## The density of LiInTeSe (I2_12_12_1) as a function of biaxial strain in the (001) plane

The question for LiInTeSe (I2_12_12_1) is which biaxial strain in the (001) plane puts its density at 4.523 g/cm³, allowing 0.004 g/cm³ either way. We find out with PBE calculations in VASP. Calculations were possible only at -0.75, 0, +0.75 and +1.5 %.

The search begins at 0 %, with a result of 4.492 g/cm³. The value so far is too low. Since stretching a crystal usually lowers its density, the next setting should lie on the side that corrects this, so we try -0.75 %, which gives 4.521 g/cm³. The result is within the tolerance, so the search is complete after two runs in total.